Si2Ge5C (P3m1): biaxial strain in the (0001) plane required for a specified volume per atom

The task is to find the biaxial strain in the (0001) plane at which the volume per atom of Si2Ge5C (P3m1) reaches 20.22 Å³, within 0.03 Å³. Each run is a PET-OMat-S calculation in UPET. The set of permitted settings is limited to -1, -0.5, 0, +0.5 and +1 %.

At 0 %, the first run yields 19.89 Å³.

It is known that stretching a crystal usually gives it more volume. As the value so far is too low, +1 % is the appropriate next setting. It yields 20.22 Å³.

The result matches the target 20.22 Å³ within the tolerance, so no further runs are needed.